Among 13 films that contain zinc, we seek one whose surface energy equals 1.7 J/m² within 0.1 J/m², evaluating the candidates one after another with r2SCAN+D3(BJ)-ATM in the unnamed plane-wave code. Values of the mean nearest-neighbour distance from earlier calculations are available for all candidates and appear in the table that follows.

| candidate | crystal structure | film | mean nearest-neighbour distance (Å) |
|---|---|---|---|
| SrCaZn4P4(010) | C2/m | 6.0 Å | 2.482 |
| Mg4Zn3O7(001) | C2/m | 13.4 Å | 2.041 |
| Sr2ZnAsP(110) | Cmc2_1 | 12.2 Å | 2.626 |
| ZnAlPS(11-20) | R3m | 9.6 Å | 2.289 |
| ZnHg2TeS2(100) | Imm2 | 8.6 Å | 2.405 |
| MgZn2O3(11-20) | P3m1 | 4.9 Å | 1.883 |
| MgZnO2(11-20) | R-3m | 4.5 Å | 2.043 |
| ZnAlNO(100) | Pca2_1 | 5.5 Å | 1.781 |
| Mg3Zn2O5(110) | I4/mmm | 4.2 Å | 2.096 |
| BaZnF4(010) | Cmc2_1 | 7.3 Å | 2.094 |
| TiZnO3(10-11) | R-3 | 16.7 Å | 1.875 |
| Sr2ZnCu2S2O2(100) | I4/mmm | 6.0 Å | 2.240 |
| ZrZnAgC2(100) | I-4m2 | 8.1 Å | 2.097 |

Among films that contain zinc, a larger mean nearest-neighbour distance has mostly gone with a lower surface energy in earlier results, which helped direct the search.

The first calculation, for SrCaZn4P4(010), yields 1.0 J/m².

Since the result lies below the target, we turn to a crystal with a smaller mean nearest-neighbour distance, namely Sr2ZnCu2S2O2(100) (2.240 Å), which yields 1.1 J/m².

With the result too low, the search moves to Mg4Zn3O7(001), whose mean nearest-neighbour distance of 2.041 Å is smaller, and obtains 1.7 J/m².

The search thus ends with this crystal as the one that was sought.